### HfSeS (P2_1/m): uniaxial stress controlled by strain along [001] under uniaxial stress

Target: a uniaxial stress of −0.9 GPa ± 0.2 GPa for HfSeS (P2_1/m). Setting varied: strain along [001] under uniaxial stress. Method: PBE+D3(BJ), run in VASP 6.6.1. Runs are possible only at the following settings: -1.6, -0.8, +0.8 and +1.6 %.

The first run, at −1.6 %, gives −2.0 GPa. −0.8 % is chosen next, because the value is too low and more stretching needs more tensile stress. It gives −1.0 GPa. This matches the target of −0.9 GPa within the tolerance, so the search ends after two runs.